Sought is the thickness of a film with (110) faces at which ZnO (rock salt) has a surface energy of 1.45 J/m² (within 0.01 J/m²). Calculations with MACE-MPA-0 in MACE 0.3.16 are used for this. The runs are restricted to 4.6, 7.7, 10.7 and 13.8 Å.

First, 4.6 Å is tried. This gives 1.56 J/m².

Too high a value was returned by the first run, made at an extreme setting. This left settings on a single side, of which 7.7 Å was taken next. It gave 1.44 J/m².

The result lies close enough to the target, and no further runs are needed. In total, two runs were made.